Our question is which of 12 crystals of two elements has a Debye temperature equal to 438.88 K, within a tolerance of 9.00 K. We answer it by calculating one candidate at a time, with PBEsol in the unnamed code. The table below lists the mean nearest-neighbour distance of each candidate, as known from earlier calculations.

| candidate | mean nearest-neighbour distance (Å) |
|---|---|
| IrW (Pmma) | 2.71 |
| GeTe (rock salt) | 2.95 |
| Si7C (Pmm2) | 2.13 |
| LaRh2 (cubic Laves) | 2.83 |
| TaAg5 (C2/m) | 2.79 |
| In2Rh (antifluorite) | 2.72 |
| NaNi2 (cubic Laves) | 2.57 |
| LaMg (CsCl type) | 3.38 |
| TiMo8 (I4/mmm) | 2.69 |
| V5Sn (Cmmm) | 2.53 |
| Si3Sn5 (P-43m) | 2.64 |
| Ta3In (P4/mmm) | 2.85 |

For crystals of two elements, earlier results suggest a simple rule: where the mean nearest-neighbour distance is larger, the Debye temperature is mostly lower. We let this rule guide the search.

A first calculation is made for GeTe. The result is 298.16 K.

Because this is too low, the next run is for Si3Sn5, a crystal with a smaller mean nearest-neighbour distance (2.64 Å). It yields 274.02 K.

The value for Si3Sn5 lies further from the target than before, so the mean nearest-neighbour distance cannot be the only consideration. We nevertheless continue with the search. Since the value is too low, the next candidate should have a smaller mean nearest-neighbour distance. We take Si7C (2.13 Å) and find 661.38 K.

From a straight line through the last two results we estimate a mean nearest-neighbour distance of about 2.42 Å. The best match among the remaining crystals is V5Sn (2.53 Å), for which we find 439.78 K.

The result for V5Sn, 439.78 K, is close enough to the target of 438.88 K. In total, four runs were needed.